The question is which biaxial strain in the (0001) plane brings the volume per atom of Ca4Li2ZnCd (R-3m) to 28.05 Å³ within 0.10 Å³. It is answered by runs with PBEsol in VASP. The available settings are limited to -3, -1.5, 0, +1.5 and +3 %.

At 0 %, the first calculation gives 26.82 Å³. So far the value is too low. It is known that stretching a crystal usually gives it more volume. This points to +1.5 % as the next setting. The result is 27.39 Å³. The linear estimate from the last two runs is about +3.2 %. The next run uses the nearest available setting, +3 %, and gives 28.00 Å³. This is within the tolerance. The search ends.

Each run above appears in the table below. The rows follow the order of the runs.

| strain (%) | volume per atom (Å³) |
|---|---|
| 0 | 26.82 |
| 1.5 | 27.39 |
| 3 | 28.00 |